Which of 8 single layers has an ionisation energy of 6.38 eV, within 0.06 eV? Ionisation energy is calculated one candidate at a time with LAK in VASP. Before these runs, each structure was relaxed with r2SCAN+D3(BJ).

The table gives the band gap of each candidate, taken from earlier calculations.

| candidate | band gap (eV) |
|---|---|
| Sb4Te5Se | 0.8 |
| SiP | 2.4 |
| ZrPtSn2Se8 | 0.8 |
| BiIO | 2.1 |
| Sb2Te2Se | 0.9 |
| MoS2 | 1.8 |
| Sn2Se3S | 1.4 |
| HfS2 | 1.9 |

In earlier results for single layers, the ionisation energy is mostly higher when the band gap is larger. This is used to pick candidates.

Start with Sb2Te2Se. Its ionisation energy is 5.04 eV.

The result is too low, so BiIO follows, its band gap larger at 2.1 eV. Result 6.57 eV.

Linear estimate from the last two results: band gap about 2.0 eV. Closest remaining is HfS2, at 1.9 eV, giving 6.86 eV.

HfS2 moved away from the target, against the rule of thumb, so band gap is not all that counts. The search continues. To bring the result down, Sn2Se3S was tried, having a smaller band gap of 1.4 eV. It gives 6.40 eV.

This is the crystal sought, found after four runs.